Which of 13 crystals that contain antimony has a band gap of 2.431 eV, within 0.080 eV? The band gap is calculated with SCAN in VASP, one candidate at a time. Before these calculations, the structures were relaxed with a different method, r2SCAN. Each candidate is listed below with its known mean atomic mass.

| candidate | structure | mean atomic mass (u) |
|---|---|---|
| Al2GaIn5Sb2P6 | Fmm2 | 70.45 |
| Nb2SbC | P6_3/mmc | 79.90 |
| AlSbAsP | Cm | 63.66 |
| Li2AuSb | F-43m | 83.15 |
| SiSb2O7 | P6_3/m | 38.36 |
| Ga3In2SbAs4 | R3m | 86.03 |
| GaSb | wurtzite | 95.74 |
| Ge3Sb2Te3Se2S | Cm | 94.02 |
| GaSbO4 | C2/m | 42.58 |
| MnAlSbS | R3m | 58.94 |
| Al2GaInSbAs3 | P1 | 73.13 |
| LiFeSb | P4/nmm | 61.52 |
| AlGa2Sb3 | Imm2 | 88.62 |

The choice follows a trend seen in earlier results for crystals that contain antimony. Those with a higher mean atomic mass mostly have a smaller band gap.

1. For Al2GaInSbAs3, the first candidate, the band gap is 0.627 eV.
2. Too low. The next candidate should have a lower mean atomic mass. SiSb2O7, at 38.36 u, gives 2.483 eV.

This is the crystal that was sought.